**Tuning the basal-plane product of resistivity and mean free path of Pt2Si (I4/mmm) by pressure**

For Pt2Si (I4/mmm), we look for the pressure that gives a basal-plane product of resistivity and mean free path of 17.27 ×10⁻¹⁶ Ω m² within 0.02 ×10⁻¹⁶ Ω m². The basal-plane product of resistivity and mean free path is calculated with PBEsol, using the unnamed code. The available settings are 0, 2, 4, 6 and 8 GPa. Values between them cannot be run.

The first setting tried is 0 GPa, which gives 17.46 ×10⁻¹⁶ Ω m². The result of the first run, made at the edge of the range of settings, was above the target. This leaves settings on one side only. Of these, 4 GPa is run next, with the result 17.28 ×10⁻¹⁶ Ω m². This result is within the tolerance, and the search ends after two runs.